**Tuning the density of Ba3Al2Sn2 (Immm) by biaxial strain in the (001) plane**

At which biaxial strain in the (001) plane does Ba3Al2Sn2 (Immm) have a density of 4.77 g/cm³, within 0.01 g/cm³? We answer this question with PBEsol calculations in SIESTA 5.4.2. For this question, the available settings are 0, +0.8, +1.6 and +2.4 %, and we cannot compute any values in between.

The first run, at 0 %, gives 4.82 g/cm³. So far the result is too high. We know that stretching a crystal usually lowers its density. This points to +0.8 %, which yields 4.77 g/cm³. This lies within the tolerance of the target, so the search ends after two runs.